Screening crystals that contain carbon for a target elastic constant C13

The search looked for an elastic constant C13 of 119 GPa, within 2 GPa, among 8 crystals that contain carbon. Each candidate was calculated in turn in ABINIT 10.8.3 at the PBEsol level.

Earlier calculations had given the formation energy for each candidate, listed in the table below.

| candidate | formation energy (eV/atom) |
|---|---|
| TiTaCN (P4/mmm) | -1.284 |
| HfTa2C3 (I4/mmm) | -0.814 |
| TiSiC2 (R3m) | -0.077 |
| ZrTaCN (P4/mmm) | -1.256 |
| Hf2TiC3 (P-3m1) | -0.945 |
| SiC (P-6m2) | -0.092 |
| Hf2TaC3 (P-3m1) | -0.936 |
| Sc4C3 (R-3m) | -0.332 |

The choice of candidates followed earlier results for crystals that contain carbon, in which a higher formation energy mostly came with a lower elastic constant C13.

First, Hf2TaC3 was taken, giving an elastic constant C13 of 157 GPa. Since the value exceeded the target, the next candidate was Sc4C3, with a higher formation energy of -0.332 eV/atom. Its result was 91 GPa. Since the value fell short of the target, the next candidate was HfTa2C3, with a lower formation energy of -0.814 eV/atom. Its result was 119 GPa. As this crystal met the target of 119 GPa, it was taken as the result of the search.